The target here is a band gap of 0.96 eV for Sb2Te3 (single layer), accepted within 0.01 eV. Runs at different values of the strain along a shortest lattice vector under uniaxial stress are calculated with HSE06@PBE in GPAW until one meets it. The calculations start from structures that were relaxed earlier with PBE. No run can be made at settings other than -1.6, -0.8, 0, +0.8 and +1.6 %.

The search starts at +0.8 %, where the result is 1.01 eV. This is above the target, and a single run does not show which way to move, so a second run is made at +1.6 %. It gives 0.96 eV. This result is within the tolerance, so the search ends here.